Among 10 crystals of space group R-3c, I look for one whose maximum zone-centre phonon frequency without LO shift is 1109.78 cm⁻¹ within 40.00 cm⁻¹. Each candidate gets its own MACE-MPA-0 calculation in MACE. The candidates and their known mean atomic mass are as follows.

<table>
<tr><th>candidate</th><th>mean atomic mass (u)</th></tr>
<tr><td>TaCu5</td><td>83</td></tr>
<tr><td>LaAlO3</td><td>43</td></tr>
<tr><td>YTiO3</td><td>37</td></tr>
<tr><td>LiBiO3</td><td>53</td></tr>
<tr><td>AlInSe3</td><td>76</td></tr>
<tr><td>YAlO3</td><td>33</td></tr>
<tr><td>NbAl5</td><td>38</td></tr>
<tr><td>Zn3CuSbO6</td><td>43</td></tr>
<tr><td>Cu5W</td><td>84</td></tr>
<tr><td>GaBO3</td><td>26</td></tr>
</table>

For crystals of space group R-3c, earlier results link a higher mean atomic mass to a lower value of maximum zone-centre phonon frequency without LO shift in most cases. I pick candidates with this in mind. For YTiO3, the first candidate, the maximum zone-centre phonon frequency without LO shift comes out as 549.39 cm⁻¹. Since this falls short, the next candidate should have a lower mean atomic mass. I choose GaBO3, at 26 u, and get 1189.40 cm⁻¹. Linear estimate from the last two runs: a mean atomic mass of about 27 u. Of those left, YAlO3 (33 u) is nearest and gives 748.33 cm⁻¹. After three runs, I stopped the search at this point. The results so far and the rule guiding the search place the wanted crystal at a mean atomic mass between 26 u and 33 u, yet none of the candidates I have not tried falls in that interval. The closest result was that of GaBO3, at 1189.40 cm⁻¹.